Using WC in FLEUR MaX-R8.1, we look for the pressure that brings the maximum atomic spin moment of Co7Pd6Pt (P4/mmm) to 1.903 μB, allowing a tolerance of 0.005 μB. The structures used here had previously been relaxed with PBEsol. Calculations are available only at the following settings: 0, 4, 8, 12 and 16 GPa.

The first run, at 0 GPa, gives 1.914 μB. Starting from an end setting, the search obtained a value above the target, so only settings on the opposite side remain under consideration. Of these, 8 GPa is taken next and gives 1.865 μB.

Since the results at 0 GPa and 8 GPa bracket the target, we try 4 GPa, which lies between them, and obtain 1.889 μB. It is not possible to reach 1.903 μB within the tolerance with the available settings. The two neighbouring settings 0 GPa and 4 GPa give results on either side of it, the closer being 0 GPa at 1.914 μB. Taking a straight line between them, the target would correspond to about 1.8 GPa.